Debye temperature across crystals of space group I4/mmm: a screening study

One candidate at a time, the Debye temperature of 8 crystals of space group I4/mmm is calculated with PBEsol in VASP 6.6.1 until one lies within 20.00 K of 488.19 K.

The following table gives the mean atomic mass of each candidate, which is already known.

| candidate | mean atomic mass (u) |
|---|---|
| LuNi2Ge2 | 88 |
| Li2NiH4 | 11 |
| CsAuI3 | 142 |
| Sc2AlN3 | 26 |
| FeCo4 | 58 |
| CsAuBr3 | 114 |
| CsAuCl3 | 87 |
| SnPb2Se3 | 128 |

Earlier results for crystals of space group I4/mmm show that those with a higher mean atomic mass mostly have a lower Debye temperature, and this guides the choice.

For LuNi2Ge2, the first candidate, the Debye temperature comes out as 300.17 K. The value lies below the target, so the search turns to a lower mean atomic mass and takes FeCo4, at 58 u. This gives 501.17 K. Thus the crystal being looked for is found after two runs.